Looking for a target volume per atom among crystals that contain silicon

The question here is which of 12 crystals that contain silicon has a volume per atom of 22.5 Å³, within 0.3 Å³. We calculate the volume per atom for one candidate at a time with Tersoff in LAMMPS. For each candidate the mean atomic mass is already available:

| candidate | structure | mean atomic mass (u) |
|---|---|---|
| Si3Ge13 | Cm | 64.28 |
| SiO2 | C222_1 | 20.03 |
| Si3C | Fmm2 | 24.07 |
| Si5Ge | P2/m | 35.51 |
| SiGe | P-3m1 | 50.36 |
| Si7Ge9 | Pm | 53.14 |
| Si2C | Imm2 | 22.73 |
| SiGe9 | Imm2 | 68.18 |
| Si4Ge | C2/m | 36.99 |
| SiGe3 | P3m1 | 61.49 |
| SiGe | R3 | 50.36 |
| SiO2 | P6_422 | 20.03 |

Among crystals that contain silicon, a higher mean atomic mass has mostly gone together with a larger volume per atom in earlier results, which helps guide the choice here.

Starting with Si3Ge13, we get 22.1 Å³.

The result is below the target, so we move to a higher mean atomic mass and try SiGe9, at 68.18 u. It gives 22.3 Å³.

This is close enough to the target of 22.5 Å³, so the search ends with this crystal after two runs.